The target is a mean nearest-neighbour distance of 2.896 Å, within 0.030 Å, and the candidates are 12 crystals that contain lithium. Calculations with WC in SIESTA are run for one candidate after another.

For all candidates, the mean atomic mass is available before the search begins. The values are as follows.

| candidate | structure | mean atomic mass (u) |
|---|---|---|
| LiNbO3 | R-3 | 30 |
| LiIn2Pd | Heusler | 86 |
| LiAg | P3m1 | 57 |
| LiZnP | half-Heusler | 34 |
| Li2NbBiO6 | R-3 | 41 |
| LiAl2Pd | Heusler | 42 |
| Li2S | P6_3/mmc | 15 |
| LiPdSn2 | Heusler | 88 |
| LiAlGe | P4/nmm | 36 |
| LiGa2Pd | Heusler | 63 |
| LiTaNbAgO6 | R3 | 48 |
| Li2Br3 | R-3c | 51 |

For crystals that contain lithium, earlier results indicate that the mean nearest-neighbour distance is mostly larger where the mean atomic mass is higher. The search uses this to decide which candidate to try. The first candidate is LiZnP, with a calculated mean nearest-neighbour distance of 2.472 Å. The last result falls short of the target, so LiAg is calculated next, with a higher mean atomic mass of 57 u. It gives 2.756 Å. From the last two points, a straight line predicts a mean atomic mass of roughly 68 u. The nearest remaining crystal is LiGa2Pd, with 63 u. It yields 2.651 Å. The result for LiGa2Pd moved away from the target, against the rule of thumb, so the mean atomic mass is not all that decides the outcome. The search continues. To bring the value up, the next candidate should have a higher mean atomic mass. The choice is LiIn2Pd, at 86 u, which gives 2.844 Å. Since the value is too low, a candidate with a higher mean atomic mass is chosen next. This is LiPdSn2, whose mean atomic mass is 88 u, and its result is 2.912 Å. The search is complete after five runs, because this crystal matches the target within the tolerance.